The question is at which thickness of a film with (110) faces the density of states near the Fermi level of WSi2 (I4/mmm) reaches 0.27 states/eV per atom, within 0.02 states/eV per atom. I answered it with r2SCAN+SOC calculations in the unnamed code. The structures were not relaxed with the method used here. That step was done with PBEsol. I can only run it at 6.8, 11.3, 15.9 and 20.4 Å.

At 6.8 Å, the first result is 0.63 states/eV per atom. Since the first run already used a setting at the end of the range, there was nowhere to go but back. Its value had been too high. I moved to 15.9 Å. That run gives 0.33 states/eV per atom. The direction was right, the distance too short. The next run, at 20.4 Å, gives 0.27 states/eV per atom. This is close enough to 0.27 states/eV per atom. The search ends after three runs.